Target elastic constant C13: 103.7 GPa, within 3.0 GPa. Candidates: 8 crystals of space group P4/mmm. Calculated one by one, PET-MAD-S 1.6, UPET.

Below is the formation energy for every candidate, taken from earlier calculations.

```
candidate,formation energy (eV/atom)
K2ClF,-2.50
LiCuH2,-0.13
YGaN2,-0.86
TiNb3,0.03
TiVZn6,-0.17
TlPt5Pb,-0.04
Lu6ZnPbC2,-0.60
Cs2CuBiBr6,-1.31
```

Among crystals of space group P4/mmm, earlier results link a higher formation energy to a higher elastic constant C13 in most cases. The choice follows this. Started with YGaN2. Got 96.4 GPa. Under target, so higher formation energy next. Candidate TiVZn6, formation energy −0.17 eV/atom. Result: 86.3 GPa. TiVZn6 does not follow the rule. Other factors besides formation energy matter. Going on. Under target, so higher formation energy next. Candidate TiNb3, formation energy 0.03 eV/atom. Result: 103.0 GPa. This is the crystal we were looking for. The search ends.